The question is which of 16 crystals of space group P-3m1 reaches an elastic constant C13 of 29 GPa, to within 5 GPa. Each candidate is calculated in turn using PBEsol in the unnamed plane-wave code.

Earlier calculations give the following values of mean nearest-neighbour distance for the candidates.

```
candidate,mean nearest-neighbour distance (Å)
BaCd2As2,2.83
LaAl2BiO6,1.96
LaAl2N3,2.17
Ba5Ta2Nb2O15,2.09
ZrHf2CN2,2.28
Sr2MgS3,2.82
SrCaO2,2.46
HfTi2C3,2.19
MgPb2SeS2,2.83
Sc5GaN6,2.21
Ta2Nb4C3,2.18
BaSr2Ti3O9,2.12
SiC5,1.59
Ti3Mo3C2O4,2.16
ScAlInN3,2.17
Lu3Sb2S,2.86
```

Earlier results for crystals of space group P-3m1 show that those with a larger mean nearest-neighbour distance mostly have a lower elastic constant C13. This was used to guide the choice of the next candidate.

We start with SiC5, which gives an elastic constant C13 of 90 GPa. Because this is too high, we move to a larger mean nearest-neighbour distance and calculate Ba5Ta2Nb2O15, whose mean nearest-neighbour distance is 2.09 Å. This gives 74 GPa. The value lies above the target. The next candidate, SrCaO2, has a larger mean nearest-neighbour distance of 2.46 Å and gives 33 GPa. This crystal meets the target within the tolerance, which ended the search after three runs.